Target: a density of 12.91 g/cm³ for ZrHf4N5 (I4/mmm), within 0.04 g/cm³. Parameter: biaxial strain in the (001) plane. Method: PBEsol in CP2K 2026.2. Settings other than -2, -1, 0, +1 and +2 % cannot be run.

At -2 %, the calculated value is 13.11 g/cm³. The last value is too high. Because stretching a crystal usually lowers its density, the search moves to -1 %. The result there is 12.90 g/cm³.

This meets the target of 12.91 g/cm³ within the tolerance, and the search stops here. An interpolation between the runs places the exact value of 12.91 g/cm³ near -1.05 %.